**Screening of crystals of space group P4/nmm for a given Young's modulus**

The goal is a crystal with a Young's modulus of 78 GPa, within 9 GPa. The candidates are 10 crystals of space group P4/nmm. We compute them one after another with SevenNet-0 in SevenNet 0.13.0. The table gives the formation energy of the candidates, taken from earlier calculations.

| candidate | formation energy (eV/atom) |
|---|---|
| ZrMoN2 | −0.943 |
| ZrNbN2 | −1.348 |
| YScN2 | −1.797 |
| InAuSn | −0.215 |
| Hf2Cu3 | −0.140 |
| CoNiCu4Ag2 | 0.208 |
| MgHgBi | −0.109 |
| NbWC | −0.394 |
| CaTiBePb2 | 0.003 |
| BaSrHfTiO6 | −3.266 |

Previous results on crystals of space group P4/nmm indicate that the Young's modulus is mostly lower where the formation energy is higher. The search relies on this trend.

ZrMoN2 is calculated first. The result is 132 GPa. The result is too high. We therefore pick a crystal with a higher formation energy: NbWC, at −0.394 eV/atom. It gives 217 GPa. NbWC departs from the expected trend. Its result lies further from the target. Other factors besides the formation energy must matter. Since the value is above the target, we try CoNiCu4Ag2, with a higher formation energy of 0.208 eV/atom. This gives 75 GPa. CoNiCu4Ag2 gives 75 GPa. This satisfies the target of 78 GPa.